### GeO2 (rutile): adjusting strain along [110] under uniaxial stress to reach a given band gap

Target: a band gap of 1.142 eV for GeO2 (rutile), to within 0.005 eV, by varying the strain along [110] under uniaxial stress. Calculations were done with LDA in ABINIT. All structures were relaxed with PBE before these calculations. Only -0.75, 0, +0.75 and +1.5 % can be used as settings for the runs.

A first calculation at +0.75 % yields 1.076 eV. That is too low, and one run does not show which way to go, so we tried −0.75 % next, which gives 1.142 eV. That is within the tolerance of the target, so the search stops here.